Matching a target minimum direct gap within a set of crystals that contain platinum

Among 10 crystals that contain platinum, we look for one with a minimum direct gap of 1.94 eV, within 0.06 eV, calculating the minimum direct gap with PBE0 in VASP for one candidate at a time. The crystal structures had been relaxed with PBEsol before these calculations.

Below, the candidates are listed together with their known mean atomic mass.

| candidate | mean atomic mass (u) |
|---|---|
| Cs2PtI6 (Fm-3m) | 135.8 |
| Ti4PdPt3Ge4 (P-43m) | 97.8 |
| Cs2PtCl6 (Fm-3m) | 74.8 |
| LuPtSb (half-Heusler) | 163.9 |
| ScPtSb (half-Heusler) | 120.6 |
| Ti4PdPt3Si4 (P-43m) | 83.0 |
| Cs2PtBr6 (Fm-3m) | 104.5 |
| YPtSb (half-Heusler) | 135.2 |
| ZrPtGe (half-Heusler) | 119.6 |
| Ti4PdPt3Sn4 (P-43m) | 113.2 |

Earlier results for crystals that contain platinum show that those with a higher mean atomic mass mostly have a smaller minimum direct gap, and we use this to guide the choice among them.

For Ti4PdPt3Ge4, the first candidate, we obtain 2.09 eV. This is too high, so we turn to a crystal with a higher mean atomic mass: Cs2PtBr6, whose mean atomic mass is 104.5 u. It gives 3.13 eV. Cs2PtBr6 does not follow the rule of thumb: its result lies further from the target, so the mean atomic mass is not the whole story. The search continues. Being above the target, this calls for a candidate with a higher mean atomic mass. Cs2PtI6, at 135.8 u, gives 1.93 eV. The result falls within the tolerance, so this is the crystal the search was after.